### Finding the biaxial strain in the (001) plane that gives AlInAsP (Pmm2) a chosen mean nearest-neighbour distance

Our question concerns AlInAsP (Pmm2): which biaxial strain in the (001) plane yields a mean nearest-neighbour distance of 2.4395 Å within 0.0006 Å? We proceed by running PBEsol calculations in VASP. Calculations are available only at -1.5, -1, -0.5 and 0 %, so the answer has to be one of these settings.

A first calculation at 0 % yields 2.4512 Å. At present the result is too high. We know that stretching a crystal usually moves its atoms apart, and this points towards -0.5 %. That setting gives 2.4472 Å. Drawing a straight line through the last two results, we expect the target near -1.46 %. We therefore run at -1.5 %, the closest available setting, and obtain 2.4392 Å. This lies within the tolerance, so 2.4395 Å counts as reached after three runs in total.